### Searching crystals that contain oxygen for a target mean nearest-neighbour distance

The mean nearest-neighbour distance should be 1.971 Å, within 0.007 Å. Candidates: 8 crystals that contain oxygen, calculated in turn with SevenNet-0 in SevenNet 0.13.0.

Already available for all candidates is the mean atomic mass:

| candidate | structure | mean atomic mass (u) |
|---|---|---|
| MnHgO3 | cubic perovskite | 61 |
| YMgScO4 | Aem2 | 32 |
| Ca2FeSbO6 | P4/mmm | 35 |
| ZrHfSO3 | Amm2 | 58 |
| MgSiSnO5 | Amm2 | 31 |
| LiTaO3 | P4/mbm | 47 |
| LiHf2BiO6 | P4/mmm | 67 |
| Sc2GaInO6 | R3 | 37 |

For crystals that contain oxygen, earlier results link mean atomic mass and mean nearest-neighbour distance: where the mean atomic mass is higher, the mean nearest-neighbour distance is mostly larger as well. This sets the order of the search.

1. The first candidate is ZrHfSO3. Its mean nearest-neighbour distance comes out as 2.157 Å.
2. The result is too high. Moving to a lower mean atomic mass, YMgScO4 at 32 u gives 2.025 Å.
3. Too high, so a crystal with a lower mean atomic mass is next: MgSiSnO5 (mean atomic mass 31 u). It gives 1.885 Å.

Outcome of the search: no match. By the guiding rule and the data, the wanted mean atomic mass lies between 31 u and 32 u, and no untried candidate has a value between these two. Runs made: three runs. Closest value: 2.025 Å, for YMgScO4.